# Finding the thickness of a film with (11-20) faces at which MoC (WC type) has the desired density of states near the Fermi level

Calculations with PBE, run in GPAW 26.7.0, are used to find the thickness of a film with (11-20) faces that gives MoC (WC type) a density of states near the Fermi level of 0.674 states/eV per atom within 0.010 states/eV per atom. Only the settings 4.4, 5.8, 7.3 and 8.8 Å are available for runs.

The first run, at 8.8 Å, gives 0.471 states/eV per atom. Since the first run was made at an extreme setting and returned a value that was too low, the search can continue in one direction only. The next run used 5.8 Å and gave 0.578 states/eV per atom.

The last step went the right way but not far enough, so the next run is at 4.4 Å. It gives 0.674 states/eV per atom. The result lies within the tolerance of the target value, so the search is complete after three runs.